The aim here is to find which of 11 fluorine vacancies has a defect formation energy of 3.9 eV within 0.1 eV, calculating the defect formation energy with PBEsol in Quantum ESPRESSO for one candidate at a time. For each candidate, the maximum shift of a host atom is already known from previous calculations and is shown below.

| candidate | crystal structure | defect | max. shift of a host atom (Å) |
|---|---|---|---|
| Na4LiF5 | R-3m | F vacancy (site 2 of 3), cell of 29 atoms | 0.085 |
| Li4NF | I4_1/a | F vacancy, cell of 23 atoms | 0.046 |
| BaPbF6 | R-3m | F vacancy, +1.6% biaxial strain in the (0001) plane, cell of 23 atoms | 0.358 |
| LaOF | P4/nmm | F vacancy, cell of 23 atoms | 0.036 |
| CaF2 | Pnma | F vacancy (3-fold site), cell of 23 atoms | 0.045 |
| KF | rock salt | F vacancy, cell of 31 atoms | 0.081 |
| AlF3 | R-3c | F vacancy, cell of 31 atoms | 0.079 |
| FeF2 | P4_2/mnm | F vacancy, cell of 23 atoms | 0.140 |
| FeOF | Pmn2_1 | F vacancy, cell of 23 atoms | 0.221 |
| Rb4TiPtF12 | P-3m1 | F vacancy (5-fold site), cell of 35 atoms | 0.318 |
| Pb2BrClF2 | P4mm | F vacancy, cell of 23 atoms | 0.074 |

The choice of candidates was guided by a trend seen earlier for fluorine vacancies: where the maximum shift of a host atom is larger, the defect formation energy is mostly lower.

The search begins with the F vacancy in KF, which gives a defect formation energy of 6.3 eV. The value is too high, which points to a crystal with a larger maximum shift of a host atom, and the F vacancy in Rb4TiPtF12, whose maximum shift of a host atom is 0.318 Å, yields 3.5 eV. Being too low, the result leads to the F vacancy in FeOF, a candidate with a smaller maximum shift of a host atom of 0.221 Å. Its calculation gives 3.8 eV. The value is close enough to 3.9 eV to identify this crystal as the one sought, after three runs.